Nb2Pd3Se8 (Pbam): choice of strain along [100] under uniaxial stress for a target density

The target is a density of 6.705 g/cm³ for Nb2Pd3Se8 (Pbam), with a tolerance of 0.009 g/cm³. The setting varied is strain along [100] under uniaxial stress. Each run is a PBEsol calculation in GPAW 26.7.0. No setting other than -3.6, -2.4, -1.2 and 0 % is open for a run.

The search starts at 0 %. The result there is 6.580 g/cm³. A value that is too low calls for a change of setting. It is known that stretching a crystal usually lowers its density. This points to -2.4 %. With -2.4 %, the value is 6.710 g/cm³. That is within the allowed distance from 6.705 g/cm³. The search is complete.